We look for the biaxial strain in the (10-10) plane at which Se (P3_221) has a density of 5.228 g/cm³ (to within 0.007 g/cm³), using PET-OMat-S+D3(BJ) in UPET. Runs can be performed at -3.6, -2.4, -1.2 and 0 %, but not at any intermediate setting.

Starting at 0 %, we obtain 5.184 g/cm³. So far the value is too low. We know that stretching a crystal usually lowers its density, so the search continues with -2.4 % and obtains 5.276 g/cm³.

Fitting a straight line to the last two runs gives about -1.1 %. Running at -1.2 %, the nearest setting, yields 5.227 g/cm³. This lies within the tolerance, which completes the search.

The table below lists all runs described above, in the order in which they were made.

```
strain (%)	density (g/cm³)
0	5.184
-2.4	5.276
-1.2	5.227
```